We want to find the strain along [1-100] under uniaxial stress at which the volume per atom of WSeS (P-3m1) reaches 18.636 Å³, within 0.020 Å³. To answer this, we run PET-OMat-S+D3(BJ) calculations in UPET 0.3.1. Only the following settings can be computed: -1.2, 0, +1.2 and +2.4 %.

We begin at 0 %, which gives 18.776 Å³. We know that stretching a crystal usually gives it more volume. With the current value too high, this points to -1.2 % as the next setting, and the run there gives 18.637 Å³. With this, the target of 18.636 Å³ is met within the tolerance, and we stop.